The aim is to find, among 13 crystals that contain calcium, one with a density of 2.7 g/cm³ ± 0.1 g/cm³. Candidates are calculated one by one with PET-OMat-S in UPET 0.3.1. For each candidate, the mean atomic mass is known in advance. The values are:

| candidate | structure | mean atomic mass (u) |
|---|---|---|
| CaSbCN | R3m | 46.96 |
| Ca2Pd2Ge | Fdd2 | 73.13 |
| CaBr2 | fluorite | 66.63 |
| KCaF3 | cubic perovskite | 27.23 |
| Ca4InBi | P4mm | 80.69 |
| CaHF | P4_222 | 20.03 |
| CaGaGeH | P3m1 | 45.86 |
| CaLiP | P-62m | 26.00 |
| CaLiGa | P-6m2 | 38.91 |
| SrCa5Li3Pt3 | Cm | 74.51 |
| CaMg2 | P6_3/mmc | 29.56 |
| Ca4Te3Se | Pm-3m | 77.76 |
| Ba2CaWO6 | I4/m | 59.46 |

The choice is guided by earlier results for crystals that contain calcium. In these, the density is mostly higher where the mean atomic mass is higher.

Ca2Pd2Ge is calculated first. The density is 5.5 g/cm³.

Too high. Next is CaMg2, whose mean atomic mass is lower at 29.56 u. The result is 1.7 g/cm³.

A straight line through the last two results puts the target at a mean atomic mass of about 41.03 u. Of those left, CaLiGa is nearest, with 38.91 u. It gives 2.7 g/cm³.

That is within the tolerance, so this crystal is the one sought. The search took three runs.